A search over share of Ge replaced by Se for a chosen gap between filled and empty levels of GeO2 (rutile)

Calculations with r2SCAN in the unnamed code were used to determine at which share of Ge replaced by Se the gap between filled and empty levels of GeO2 (rutile) came to 2.179 eV, within 0.030 eV. Runs were possible at 0, 6.25, 12.5 and 25 % and at no intermediate or further settings.

The search began at 0 %, which gave 2.514 eV. Since the first run was at the limit of the range and gave too high a value, every remaining candidate lay on one side of it. The following run used 6.25 % and returned 2.158 eV. That value was close enough to 2.179 eV, and no further runs were made. In total the search took two runs. Interpolation between the runs put the setting for exactly 2.179 eV at about 5.88 %.